The question is at which pressure the minimum direct gap of Al2O3 (R-3c) reaches 6.396 eV, within 0.010 eV, and PBE+D3(BJ) calculations in CP2K are used to find it. The geometries used here come from an earlier relaxation with PBEsol. Runs are only possible at 0, 1.5, 3, 4.5 and 6 GPa, so the answer has to come from one of those settings.

At 0 GPa, the first result is 6.104 eV. The first run used the setting at the very end of the range, and its result was too low, so the search continued with the settings on the only side left, beginning with 3 GPa. It gave 6.249 eV. From a straight line through the last two runs, the target should be met at around 6.0 GPa. The closest setting is 6 GPa, and it gives 6.389 eV. That meets the target within the tolerance, so we can stop here.